**Target mean nearest-neighbour distance among crystals that contain lithium**

I look among 14 crystals that contain lithium for one with a mean nearest-neighbour distance of 2.789 Å within 0.040 Å, calculating each candidate in turn with PBEsol in VASP.

The mean atomic mass of each candidate is already known and is listed below.

| candidate | structure | mean atomic mass (u) |
|---|---|---|
| Cs3RbLi2In2F12 | R3m | 47.78 |
| Li2MnF6 | P-42_1m | 20.31 |
| Li4HgRh2Pb | R3m | 80.17 |
| NaLiSb2Se4 | Cm | 73.67 |
| RbNaLi2Se4 | P-6m2 | 54.78 |
| Li4Al4Si3Ge | P-43m | 24.38 |
| NaLiGa2S4 | I-4 | 37.20 |
| Li2InAu | F-43m | 81.42 |
| Ca2LiAl3 | C2/m | 28.01 |
| BaLi4La | F-43m | 50.67 |
| LiScS2 | P-6m2 | 29.00 |
| LiBiBr6 | R-3 | 86.92 |
| Li4TaRh3O8 | R-3m | 40.34 |
| LiAlS2 | R3m | 24.51 |

My choice was guided by earlier results for crystals that contain lithium. In these, a higher mean atomic mass mostly comes with a larger mean nearest-neighbour distance.

NaLiGa2S4 comes first, and its mean nearest-neighbour distance is 2.354 Å. To bring the value up, I pick RbNaLi2Se4, with a higher mean atomic mass (54.78 u), and get 2.775 Å. It matches the target of 2.789 Å, so the search ends with this crystal.